## The Debye temperature of crystals of four elements and a search for a set value

The task is to find which of 13 crystals of four elements has a Debye temperature of 204 K, to within 10 K. We work through the candidates one by one. The calculations use PET-OMAD-S in UPET. Below is the known mean atomic mass for each candidate.

```
candidate    structure  mean atomic mass (u)
MgSc2AlAg4      P4/mmm                  71.6
K6ZnCdH10        I-42m                  23.5
CuAuPdSn2         P3m1                 120.9
Si3GeSn2N8          Pm                  36.2
Zn2Si2As3P          C2                  55.3
Sc3Ga3WO12          R3                  37.9
Ca2Mg4Bi3P        P3m1                  83.5
K4CdAsP            R3m                  53.5
Ti2TaMoSi4        Pmm2                  60.6
AlIn2Sb2P        I-4m2                  88.5
AlGa2In3P6        P31m                  58.1
Mg2Zn4Te3S3         Cm                  65.8
BaSrCa2Sn2      Pmn2_1                  90.4
```

Among crystals of four elements, a higher mean atomic mass mostly goes with a lower Debye temperature. This is known from earlier results. It guided my choice. For Ti2TaMoSi4, the first candidate, we get 405 K. The result is above the target. The next candidate should have a higher mean atomic mass. We choose CuAuPdSn2, at 120.9 u. It gives 165 K. That value is too low. We move to a lower mean atomic mass and take BaSrCa2Sn2, whose mean atomic mass is 90.4 u. The result is 205 K. This is within the tolerance. So this crystal is the one, found after three runs.